Locating a target minimum direct gap within crystals of space group P-6m2

The search concerns which of 10 crystals of space group P-6m2 has a minimum direct gap of 0.951 eV to within 0.030 eV. Candidates are evaluated one by one using r2SCAN+rVV10 in the unnamed code.

The following table lists the candidates together with their formation energy, taken from earlier calculations.

```
candidate  formation energy (eV/atom)
WMoSe4                         -0.685
WMoS4                          -1.032
ScPbPCl2                       -0.917
WMoTe4                         -0.195
La2BeSb2S                      -0.848
GaSe                           -0.677
ZnPbS2                         -0.591
WMoO4                          -2.083
ZnSnTe2                        -0.174
BP                             -0.069
```

Among crystals of space group P-6m2, a smaller minimum direct gap has mostly been found together with a higher formation energy in earlier work. The selection is guided accordingly. For WMoS4, chosen as the starting candidate, the minimum direct gap is found to be 1.585 eV. Since this result is too high, a crystal with a higher formation energy is selected next: BP, with -0.069 eV/atom, which gives 0.960 eV. This result is within the tolerance, so this crystal was identified as the one sought.